### Screening crystals of space group C222 that contain phosphorus for a target band gap

Which of 10 crystals of space group C222 that contain phosphorus reaches a band gap of 0.94 eV, within 0.06 eV? Candidates are calculated one after another with PBEsol in Quantum ESPRESSO 7.5. The table lists the volume per atom of every candidate, taken from earlier calculations.

\begin{tabular}{lr}
\hline
candidate & volume per atom (Å³) \\
\hline
Al6AsP5 & 20.8 \\
Sc4Cu2AsPSe4 & 24.4 \\
AlGa5P6 & 20.1 \\
Al4GaInP6 & 21.1 \\
Ga6AsP5 & 20.5 \\
Ga4Cu2AsPSe4 & 21.4 \\
Al4Cu2AsPSe4 & 21.4 \\
Al2BP3 & 17.1 \\
In6AsP5 & 25.8 \\
In4Cu2AsPSe4 & 24.9 \\
\hline
\end{tabular}

In earlier results for crystals of space group C222 that contain phosphorus, the volume per atom and the band gap mostly move in opposite directions. A candidate with a larger volume per atom is therefore expected to have a smaller band gap. The first candidate is In6AsP5, with a band gap of 0.39 eV. The result is below target. Next is Sc4Cu2AsPSe4, with a smaller volume per atom of 24.4 Å³, giving 0.48 eV. From a straight line through the last two points, the target lies at a volume per atom of roughly 17.2 Å³. Al2BP3, with 17.1 Å³, comes closest and gives 0.90 eV. This is close enough to 0.94 eV. The crystal sought has been found after three runs.